To find the biaxial strain in the (001) plane at which AuSn8Sb (C222) has a density of 7.518 g/cm³ within 0.005 g/cm³, runs at several settings are calculated with PBE in the unnamed plane-wave code. Calculations are available only at -2.4, -1.6, -0.8 and 0 %.

The first run, at 0 %, gives 7.435 g/cm³. The value found up to this point is too low. Stretching a crystal usually lowers its density, so the search moves to -0.8 %, where the result is 7.481 g/cm³. A linear estimate from the two latest runs gives about -1.44 %. Running at -1.6 %, the closest available setting, yields 7.518 g/cm³. The target is reached within the tolerance, and the search finishes here.